Adjusting the volume per atom of Si5C7 (Cm) by varying the biaxial strain in the (010) plane

To determine the biaxial strain in the (010) plane at which Si5C7 (Cm) attains a volume per atom of 10.809 Å³, within 0.020 Å³, a series of SevenNet-l3i5 calculations was carried out in SevenNet. Calculations are available only at -1, -0.5, 0, +0.5 and +1 %, so the search is confined to these settings.

The value obtained at +0.5 %, the starting point, is 10.973 Å³. It is known that stretching a crystal usually gives it more volume. As the result so far was too high, the search continued with -0.5 %, yielding 10.806 Å³. That result falls within the tolerance, which brought the search to an end.